For Sc2Se3 (Pnma), find the biaxial strain in the (001) plane at which the volume per atom comes to 21.43 Å³ within 0.05 Å³. Each run is a calculation with PBE0+SOC in the unnamed code. Only the following settings are available: 0, +1.5, +3 and +4.5 %.

To begin, 0 % is tried, giving 21.08 Å³. So far the result is too low, and stretching a crystal usually gives it more volume. This points to +3 % as the next setting. It gives 21.77 Å³. The straight line through the last two points meets the target near +1.5 %. Next, then, is +1.5 %, with 21.42 Å³. The search therefore ends here, after three runs, with a result close enough to 21.43 Å³.